Among 8 crystals that contain nitrogen, a crystal with a density of 2.8 g/cm³, within 0.1 g/cm³, was sought. Candidates were calculated one after another with PBE in VASP. The candidates and their known values of mean atomic mass were as follows.

| candidate | mean atomic mass (u) |
|---|---|
| Y2AlN3 (P2/c) | 41.1 |
| EuMoN2 (P6/mmm) | 69.0 |
| Mg4Ti3N4 (P-43m) | 27.0 |
| BN (Cmcm) | 12.4 |
| ScAl3N3 (P1) | 24.0 |
| Tm2N (C2/m) | 117.3 |
| Si4N (I-43m) | 25.3 |
| ScGa2N3 (Immm) | 37.7 |

Earlier results for crystals that contain nitrogen had shown that those with a higher mean atomic mass mostly had a higher density. This guided the choice of candidates. The first candidate was Tm2N, with a density of 10.3 g/cm³. Since the value was above the target, the search moved to a lower mean atomic mass with BN, at 12.4 u, which gave 2.8 g/cm³. With this result, the crystal that had been sought was found after two runs.